It is to be determined at which biaxial strain in the (0001) plane a volume per atom of 12.302 Å³ ± 0.020 Å³ is obtained for CoIr (R-3m). PBEsol calculations are run in VASP for this. Runs can be performed at the following settings only: -2.4, -1.6, -0.8 and 0 %.

At 0 %, a value of 12.442 Å³ is found in the first run. It is known that stretching a crystal usually gives it more volume. With the current value too high, the search was therefore moved to −0.8 %, which gave 12.293 Å³. Since the tolerance is satisfied, the search stops at this point, after two runs. An exact 12.302 Å³ would be expected at about −0.752 %, as interpolated between the runs.